# Using biaxial strain in the (001) plane to adjust the volume per atom of ZnO (zinc blende)

The goal is a volume per atom of 11.869 Å³ for ZnO (zinc blende), with a tolerance of 0.004 Å³. We vary the biaxial strain in the (001) plane and calculate each case with PBEsol in Quantum ESPRESSO 7.5. The available settings are limited to 0, +0.75, +1.5 and +2.25 %. Other settings cannot be computed.

A first calculation at 0 % gives 11.780 Å³. Here the result is too low. Since stretching a crystal usually gives it more volume, we can tell where to look rather than guess. The next run uses +0.75 %, and it yields 11.816 Å³.

The direction was right and the step too short. A run further on, at +2.25 %, gives 11.868 Å³. That is close enough to 11.869 Å³, and we can stop here.

The runs described so far are gathered below. Each row is one run, listed in the order in which it was made.

| strain (%) | volume per atom (Å³) |
|---|---|
| 0 | 11.780 |
| 0.75 | 11.816 |
| 2.25 | 11.868 |